# On the pressure needed for a given density in Al6CuIr (P-6m2)

The question here is the pressure at which Al6CuIr (P-6m2) attains a density of 5.819 g/cm³, within 0.010 g/cm³, and it is answered by calculations with PBE in Quantum ESPRESSO. Runs could be performed at 0, 1.5, 3 and 6 GPa and at no other settings.

To begin with, a run at 3 GPa gives 5.693 g/cm³.

Here the value was too low, and pressure raises the density. The next setting chosen on that basis was 6 GPa, giving 5.820 g/cm³.

The result falls within the tolerance, which concluded the search.

For exactly 5.819 g/cm³, interpolation between the runs suggests about 5.98 GPa.